At which thickness of a film with (11-20) faces the surface energy of AlGaPN (R3m) reaches 0.51 J/m², within 0.02 J/m², is determined below by a series of PET-MAD-S 1.6 calculations in UPET. The available runs are restricted to the settings 5.1, 6.9, 8.6 and 10.3 Å.

The initial run is made at 6.9 Å and gives 0.58 J/m².
The result lies above the target. To establish the direction, a second calculation is carried out at 5.1 Å, which yields 0.80 J/m².
The last step moved away from the target, so the next run is at 8.6 Å, on the other side. It gives 0.51 J/m².
This meets the target within the tolerance, and the search is concluded.